Crystals that contain germanium selected by formation energy

Which of 13 crystals that contain germanium has a formation energy of -2.1334 eV/atom, to within 0.0800 eV/atom? The formation energy is obtained candidate by candidate from SevenNet-0 calculations in SevenNet 0.13.0.

The table below lists the candidates together with their known mean atomic mass.

| candidate | structure | mean atomic mass (u) |
|---|---|---|
| SiGeO4 | C222_1 | 27 |
| GeSnO4 | P2 | 43 |
| LiScZn4Ge4 | P4mm | 60 |
| CaLuAl4Ge4 | P2/m | 61 |
| GeSe2 | P3_121 | 77 |
| Zr2Si3Ge | C2 | 57 |
| ZrGe2O6 | C222 | 37 |
| PdPtGe2 | Pmn2_1 | 112 |
| ZrTiGe2O6 | R3m | 38 |
| SiGeSn2O8 | C2 | 39 |
| Zn2GeSnAs4 | Ama2 | 78 |
| TaSi5Ge3C3 | Cm | 48 |
| HfTaSi2Ge2 | C2 | 93 |

Earlier results for crystals that contain germanium show that those with a higher mean atomic mass mostly have a higher formation energy. This trend guides the choice of candidates.

The initial calculation, for GeSnO4, yields -1.4969 eV/atom. A result above the target calls for a crystal with a lower mean atomic mass. The next candidate, SiGeO4 (27 u), gives -2.2400 eV/atom. Following a straight line through the two most recent results leads to a mean atomic mass near 29 u. The next candidate is therefore ZrGe2O6, at 37 u, giving -2.1364 eV/atom. This crystal is therefore the one sought, and the search ends.